To find which of 9 films that contain sulfur had an ionisation energy of 5.77 eV (tolerance 0.05 eV), I calculated the ionisation energy candidate by candidate using VASP with PBEsol. The table below lists the band gap of each candidate, taken from earlier calculations.

| candidate | crystal structure | film | band gap (eV) |
|---|---|---|---|
| MgCdTeS(11-20) | – | 8 Å, Te at the surface | 1.34 |
| Pb4SeS3(10-10) | R-3m | 6.1 Å | 0.42 |
| MnSbS2Br(010) | C2/m | 7.6 Å | 0.70 |
| Cd3Hg3TeSe2S3(10-10) | P31m | 19.3 Å | 0.40 |
| Zn5TeS4(100) | I-4m2 | 7.8 Å | 1.42 |
| Zn2BeSeS2(11-20) | P3m1 | 5.6 Å | 2.07 |
| CsTlP2S6(100) | Imm2 | 10.6 Å | 1.63 |
| Pb5TeS4(110) | I4/m | 20.1 Å | 0.56 |
| Mg3Se2S(010) | Cmc2_1 | 10.8 Å | 2.72 |

Among films that contain sulfur, earlier results showed band gap and ionisation energy mostly rising together: a larger band gap usually meant a higher ionisation energy. This guided the choice.

The first candidate was MnSbS2Br(010), and its ionisation energy came out as 5.17 eV. That was too low, so I took a crystal with a larger band gap next: Zn5TeS4(100), with a band gap of 1.42 eV. It gave 5.06 eV. The step to Zn5TeS4(100) led away from the target, against expectation, so the band gap did not tell the whole story. The search continued. Since the value was too low, I went for Zn2BeSeS2(11-20), with a larger band gap of 2.07 eV. It came out at 5.98 eV. That was too high, so I took a crystal with a smaller band gap next: CsTlP2S6(100), with a band gap of 1.63 eV. It gave 5.74 eV. With 5.74 eV, CsTlP2S6(100) met the target, and I stopped there after four runs.